# Looking through crystals that contain antimony for a given effective electron mass

Which of these 12 crystals that contain antimony has an effective electron mass of 0.125 mₑ, within 0.030 mₑ? The effective electron mass is calculated for one candidate at a time with PBEsol in VASP.

Earlier calculations give the minimum direct gap for each candidate:

| candidate | minimum direct gap (eV) |
|---|---|
| Sr2AlSbO6 (Fm-3m) | 2.18 |
| Cs2Mg2SbP (P4mm) | 0.98 |
| Al7SbAs6 (I-4m2) | 1.05 |
| KBeSb (P6_3mc) | 0.56 |
| SbO2 (C2/c) | 2.28 |
| NbSbS4 (I-4) | 0.63 |
| Li3SbS3 (R3c) | 2.46 |
| AlGa2SbP2 (I-4m2) | 0.47 |
| AlGaSbAs (R3m) | 0.38 |
| K3Sb (P6_3/mmc) | 0.45 |
| K3SbO3 (I-43m) | 3.07 |
| Na2Be2SbAs (P-6m2) | 0.91 |

Among crystals that contain antimony, a larger minimum direct gap has mostly gone with a larger effective electron mass in earlier results. That guides the choice here.

Candidate one is K3SbO3, which gives 1.941 mₑ. The last result sits above the target. Next comes K3Sb, with its smaller minimum direct gap of 0.45 eV, and it gives 0.111 mₑ. This is the crystal we were looking for, so the search stops here.